## Candidates for a given shear modulus from crystals that contain hafnium

The goal is to find, among 11 crystals that contain hafnium, a crystal with a shear modulus of 146.0 GPa. A deviation of 5.0 GPa is accepted. The shear modulus of each candidate is computed separately with PET-OMAD-S in UPET. The formation energy of each candidate is known from earlier calculations. The values are listed below.

| candidate | structure | formation energy (eV/atom) |
|---|---|---|
| Zr3HfCN3 | Amm2 | -1.7610 |
| Hf5C2N3 | R-3m | -1.6361 |
| Hf3Ti2MoN6 | C2/m | -1.6639 |
| Hf2W2PbS6 | P4/mmm | -0.7235 |
| HfSi3C4 | Amm2 | -0.0442 |
| ScHfGa2Mo2 | Amm2 | -0.3323 |
| Hf2Sn2TeS7 | Cm | -0.8891 |
| HfTiSi4 | P2/c | -0.6255 |
| Hf2SiC | R-3m | -0.8113 |
| Hf3C2N | Immm | -1.3997 |
| HfWC | P3m1 | -0.4574 |

Among crystals that contain hafnium, a higher formation energy mostly goes with a lower shear modulus. The search uses this rule to choose the next candidate.

The first candidate is Hf2W2PbS6. Its shear modulus comes out as 47.5 GPa.

The target is higher than this result. A candidate with a lower formation energy is therefore chosen. Hf3Ti2MoN6, at -1.6639 eV/atom, gives 143.4 GPa.

This matches the target of 146.0 GPa within the tolerance. It is the crystal that was sought.